## Determination of the pressure at which AlBN2 (P-6m2) attains a prescribed volume per atom

The pressure at which the volume per atom of AlBN2 (P-6m2) attains 11.28 Å³, to within 0.10 Å³, is to be determined. For this purpose, calculations are carried out with PET-MAD-S 1.6+D3(BJ) using UPET. The settings open to calculation are restricted to 0, 2, 4 and 8 GPa.

The search is begun at 0 GPa, where 12.77 Å³ is obtained.

The value obtained so far is too high. Since pressure lowers the volume per atom, the next run is made at 4 GPa, which gives 11.31 Å³. This is within the tolerance, and the search ends.